## A search over pressure for the wanted lattice parameter a of BaTi2SnS6 (P4/mmm)

Here is the question. At which pressure does the lattice parameter a of BaTi2SnS6 (P4/mmm) reach 4.770 Å, within 0.002 Å? We answer it with PET-OMat-S calculations in UPET. Nothing between the listed points is computed. The available settings are 0, 0.5, 1 and 2 GPa.

We start at 0 GPa. The result is 4.813 Å. The value came out too high. What we know is that pressure usually shortens the lattice parameters. So 1 GPa is the sensible next step. It gives 4.791 Å. A linear estimate from the last two points puts the target near 1.95 GPa. We run at 2 GPa, the closest available setting. That gives 4.771 Å. This is close enough to 4.770 Å. We are done, after three runs.